# Searching among crystals that contain strontium for a given volume per atom

Worked exercise: from a list of 13 crystals that contain strontium, identify one with a volume per atom of 27.91 Å³, give or take 0.70 Å³. The calculations use MACE-MPA-0 in MACE and are done one by one.

We start from the following table, which gives the known mean atomic mass of each candidate.

| candidate | structure | mean atomic mass (u) |
|---|---|---|
| Sr2AuAs | Heusler | 112 |
| SrCuBiS3 | Cmcm | 76 |
| SrScGaO4 | I4mm | 38 |
| Sr3CaTi2Pb2O12 | P-4 | 50 |
| Sr2HfTiO6 | P4mm | 50 |
| Sr2NbSbO6 | I4/m | 49 |
| SrZnO2 | Cmcm | 46 |
| Sr3Ti2O7 | I4/mmm | 39 |
| SrVNiAs2 | I-4m2 | 69 |
| SrTl | CsCl type | 146 |
| SrTiO3 | P3m1 | 37 |
| SrSi2PbO6 | P4/mmm | 45 |
| SrTiAl2O6 | I-42m | 29 |

Earlier results for crystals that contain strontium show that those with a higher mean atomic mass mostly have a larger volume per atom. We use this to guide the choice.

Take SrCuBiS3 first. Its calculated volume per atom is 23.43 Å³. Since the value is too low, we choose Sr2AuAs, with a higher mean atomic mass of 112 u, and obtain 28.31 Å³. This is the crystal that meets the target of 27.91 Å³, and we stop after two runs.